### Determination of the biaxial strain in the (111) plane required for a given volume per atom of Hf3TiN4 (Pm-3m)

Calculations with r2SCAN, carried out in VASP, are used to find the biaxial strain in the (111) plane at which Hf3TiN4 (Pm-3m) has a volume per atom of 10.950 Å³, to within 0.020 Å³. At settings other than -1, 0, +1 and +2 %, no runs could be done.

At 0 %, the first calculation yields 11.084 Å³.

It is known that stretching a crystal usually gives it more volume. With the current value too high, the search therefore moves to -1 %, where the result is 10.955 Å³.

The deviation from the target is now within the tolerance, and the search is concluded.